### Screening crystals with the Heusler structure for a target Young's modulus

Using the unnamed code with r2SCAN, we calculate the Young's modulus of 12 crystals with the Heusler structure, one at a time, until one reaches 51 GPa within 9 GPa.

From earlier calculations, the candidates have the following values of mean nearest-neighbour distance.

| candidate | mean nearest-neighbour distance (Å) |
|---|---|
| TaNbMo2 | 2.79 |
| FeCo2Ge | 2.47 |
| LiPd2Sn | 2.73 |
| LiPd2Si | 2.56 |
| TiAl2Pt | 2.69 |
| Al2NiRu | 2.53 |
| FeRu2Sn | 2.68 |
| Ac2ZnSn | 3.48 |
| Zn2AgAu | 2.72 |
| Al2CoCu | 2.50 |
| LiPd2Ge | 2.61 |
| Ac2ZnPb | 3.51 |

For crystals with the Heusler structure, earlier results suggest that the Young's modulus is mostly lower where the mean nearest-neighbour distance is larger, and the search follows this trend.

Our first calculation, for TaNbMo2, yields 213 GPa. The value is above the target. The next candidate should have a larger mean nearest-neighbour distance. Ac2ZnSn has 3.48 Å, and it gives 48 GPa. This is the crystal we were after, which completes the search.